To find out which strain along [11-20] under uniaxial stress gives SiGe (P-6m2) a mean nearest-neighbour distance of 2.414 Å, within 0.001 Å, we carry out a series of PBE calculations in the unnamed plane-wave code. Calculations are available only at the following settings: -1.6, -0.8, 0, +0.8 and +1.6 %.

Starting at 0 %, the result is 2.418 Å. The value so far is too high. Since stretching a crystal usually moves its atoms apart, the next setting to try is -0.8 %, which gives 2.414 Å. The result lies within the tolerance of the target value, so no further runs are needed.